The aim of this part of the work was to locate the pressure for which the lattice parameter c of VPb2BiO6 (P4/mmm) equals 8.0104 Å within a tolerance of 0.0050 Å. The calculations were carried out with PBEsol in VASP. Since runs are possible only at 0, 2, 4 and 6 GPa, the answer is restricted to these values.

At 0 GPa, the initial run gives 8.1178 Å. It is known that pressure usually shortens the lattice parameters. As the current result was too high, this pointed to 4 GPa as the next setting, and the run there gave 8.0418 Å.

From a linear estimate through the previous two runs, the target should lie at about 5.7 GPa. The closest setting that can be used is 6 GPa, and it gives 8.0105 Å. The result is thus within the tolerance, and the search concluded after three runs in total.